The goal is an effective electron mass of 0.836 mₑ for CaCl2 (rutile), within 0.005 mₑ. We vary the pressure and calculate each setting with r2SCAN in VASP 6.6.1. The workflow accepts only 0, 1.5, 3 and 6 GPa as settings, so the answer has to come from this list.

We begin with 0 GPa, which gives 0.904 mₑ. Our first run sits at an extreme setting, and its value comes out too high. Only settings on one side remain, so we try 1.5 GPa next, which gives 0.868 mₑ. Fitting a straight line to the last two runs puts the target near 2.8 GPa. We take 3 GPa, the closest setting, which yields 0.839 mₑ. That is within the tolerance, so no further runs are needed.

The table below lists every run described above, in the order we made them.

```
pressure (GPa)	electron mass (mₑ)
0	0.904
1.5	0.868
3	0.839
```